Among 15 crystals that contain strontium, one with an effective electron mass of 0.57 mₑ is sought. The tolerance is 0.08 mₑ. Calculations run one by one with GPAW and PBEsol.

The table below lists one value per candidate. That value is the band gap, taken from earlier calculations.

| candidate | structure | band gap (eV) |
|---|---|---|
| Sr2Li2TeC | Pmn2_1 | 0.590 |
| SrTe | rock salt | 1.593 |
| Sr3PbF8 | C2/m | 4.981 |
| Sr3HfTi2O9 | Cmmm | 2.197 |
| CsSrBr3 | Pnma | 4.566 |
| Ba2SrTi3O9 | Cmmm | 1.802 |
| Sr2NbAlO6 | I4/m | 3.095 |
| BaSrCd4P4 | C2/m | 0.717 |
| Cs2SrSnCl6 | P4/mmm | 1.447 |
| Sr2SeSO6 | Pm | 3.686 |
| Sr4Cu4Se2SOF4 | I4mm | 0.757 |
| SrAu2O4 | I4_1/a | 1.523 |
| BaSr2TiWO8 | R3m | 3.429 |
| SrAlSnH | P3m1 | 0.627 |
| BaSrIn2As2 | Pm | 0.300 |

Earlier results for crystals that contain strontium show a trend. Those with a larger band gap mostly have a larger effective electron mass. This guides the choice of candidate. For Cs2SrSnCl6, the first candidate, the effective electron mass is 0.26 mₑ. A result that is too low calls for a larger band gap. The candidate Sr3HfTi2O9 has 2.197 eV. It yields 0.62 mₑ. This crystal meets the target of 0.57 mₑ. The search ends here.